Pressure as a control on the density of Ga8Se5S3 (P3m1)

This search looks for the pressure that brings the density of Ga8Se5S3 (P3m1) to 4.593 g/cm³ within 0.010 g/cm³. All runs use rVV10 in the unnamed code. The available settings were limited to 0, 0.5, 1 and 2 GPa.

Starting at 0 GPa, the calculation gives 4.452 g/cm³. With the value too low, the choice of the next setting follows from the fact that pressure raises the density. It is 1 GPa, with a result of 4.587 g/cm³. Here the target of 4.593 g/cm³ is met within the tolerance, after two runs in total.